## Screening crystals that contain silicon for a wanted band gap

This search goes through 10 crystals that contain silicon to find one with a band gap of 1.405 eV, within 0.100 eV. The band gap is calculated for one candidate at a time, using r2SCAN+D3(BJ) in the unnamed code. Before these calculations, all structures were relaxed with PBE.

Known mean atomic mass of the candidates:

| candidate | structure | mean atomic mass (u) |
|---|---|---|
| Na4SiGeO6 | Cm | 24.06 |
| ZrWSi2Ge2 | Amm2 | 79.42 |
| Ti3NbSi2Ge2 | Pm | 54.74 |
| SnSiO4 | Cmmm | 35.13 |
| Si4Ge4SnC | Imm2 | 53.36 |
| Si3Ge4Sn2C | Cm | 62.42 |
| SiSn | Amm2 | 73.40 |
| Zr3SiO8 | Pmm2 | 35.81 |
| SrCaSi | Pnma | 51.93 |
| SiC | R3m | 20.05 |

In earlier results for crystals that contain silicon, the crystals with a smaller band gap were mostly the ones with a higher mean atomic mass, so we use the mean atomic mass to guide the search. Our first calculation is for SiSn. The result is 0.000 eV. Since that falls short, we go for a lower mean atomic mass. Ti3NbSi2Ge2, with a mean atomic mass of 54.74 u, gives 0.000 eV. Too low, so the next candidate should have a lower mean atomic mass. We take Zr3SiO8 (35.81 u) and get 3.376 eV. A linear estimate from the last two results points to a mean atomic mass of roughly 46.86 u. The closest remaining candidate is SrCaSi, at 51.93 u, which gives 0.711 eV. We stopped here without a match. Going by the results so far and the rule we searched with, the crystal we want should have a mean atomic mass between 35.81 u and 51.93 u, but none of the untried candidates falls in that range. The closest we got was SrCaSi, at 0.711 eV.